**Tuning the mean nearest-neighbour distance of HgSe (zinc blende) by thickness of a film with (110) faces**

At which thickness of a film with (110) faces does the mean nearest-neighbour distance of HgSe (zinc blende) reach 2.5925 Å, within 0.0020 Å? This was determined by PBEsol calculations in VASP 6.6.1. Runs can be carried out at 4.3, 8.7, 13 and 17.4 Å and at no other settings.

The value obtained at 4.3 Å, the starting point, is 2.5776 Å.

The value from the first run, taken at an end of the range, was too low. Since the search cannot go further in that direction, it proceeds to 13 Å, where the value is 2.6047 Å.

The results at 4.3 Å and 13 Å lie on either side of the target. A calculation at the intermediate setting 8.7 Å yields 2.5934 Å.

As this lies within the tolerance around the target value, 2.5925 Å, the search stops here after three runs.